We want to find the biaxial strain in its plane at which HfBrN (single layer) has a maximum zone-centre phonon frequency without LO shift of 616 cm⁻¹, give or take 5 cm⁻¹. To find it, we run PBEsol in VASP. We can only run the calculation at a fixed set of settings, namely 0, +1, +2 and +3 %.

Our first setting is +2 %, and it gives 631 cm⁻¹.

That's over the target, and a single run doesn't show the direction. So we try 0 %, and that gives 681 cm⁻¹.

If we draw a straight line through the last two runs, it reaches the target at about +2.6 %. The nearest setting we can use is +3 %, and that gives 605 cm⁻¹.

Between +2 % and +3 % there is no other setting to try, and the target of 616 cm⁻¹ lies between their results. Neither is within the tolerance. The best we have is +3 %, with 605 cm⁻¹. A straight-line interpolation suggests the target would sit near +2.6 %.